The mean nearest-neighbour distance of ScInTe2S (single layer) depends on the biaxial strain in its plane. We look for the setting that gives 2.811 Å, within 0.002 Å. Each run uses LAK in VASP. We can run the calculation only at -2, -1, 0, +1 and +2 %.

At -2 % the calculation gives 2.778 Å.

Here stretching a crystal usually moves its atoms apart. Our result is too low, so 0 % is the sensible next step. It yields 2.801 Å.

A straight line through the last two runs reaches the target at about +0.9 %. The nearest available setting is +1 %. It gives 2.812 Å.

We are within the tolerance now, and the search stops after three runs.